Which of 14 crystals of space group I4_1/amd has a volume per atom of 29.9 Å³, within 0.7 Å³? I calculated the volume per atom with SCAN in VASP, one candidate at a time.

I already had the mean atomic mass for each candidate, as given below.

```
candidate  mean atomic mass (u)
SiO2                         20
LiGaO2                       27
SnO2                         50
ZrO2                         41
Si2Ge                        43
LiTlO2                       61
HfO2                         70
TlReS4                       86
Si2Sn                        58
LiScO2                       21
Si2C                         23
LiInO2                       38
TiO2                         27
AgReS4                       70
```

I relied on a trend seen in earlier results for crystals of space group I4_1/amd: where the mean atomic mass is higher, the volume per atom is mostly larger as well.

My first calculation was for SnO2. The result is 13.6 Å³.

That is too low, so I turned next to a crystal with a higher mean atomic mass: TlReS4, whose mean atomic mass is 86 u. It gives 29.8 Å³.

This is the crystal sought, with a value that matches 29.9 Å³ within the tolerance.